The film height of InSe (single layer) depends on the biaxial strain in its plane. We look for the biaxial strain in its plane at which it equals 5.316 Å, within 0.006 Å. All runs use PBE in ABINIT 10.8.3. Runs are possible only at the settings -1.5, -0.75, 0, +0.75 and +1.5 %.

Step 1: run at 0 %. The value is 5.376 Å. The result is above the target. To learn which way the value moves, we run at +1.5 %. This gives 5.312 Å.

The result agrees with the target 5.316 Å within the tolerance. We stop after two runs. For exactly 5.316 Å, interpolation between the runs suggests about +1.406 %.